Adjusting biaxial strain in the (0001) plane to reach a target minimum direct gap in LaBr3 (P6_3/m)

At which biaxial strain in the (0001) plane does LaBr3 (P6_3/m) have a minimum direct gap of 2.94 eV, to within 0.01 eV? Calculations with PBEsol+SOC in GPAW 26.7.0 are used to answer this. These results rest on structures relaxed earlier with PBEsol. Runs are possible only at the following settings: -2.4, -1.2, 0, +1.2 and +2.4 %.

The search begins at 0 %, which gives 2.97 eV. That is too high, and one run does not show which way to go, so a second run follows at +1.2 %. It gives 2.94 eV. That is close enough to 2.94 eV, and the search stops after two runs.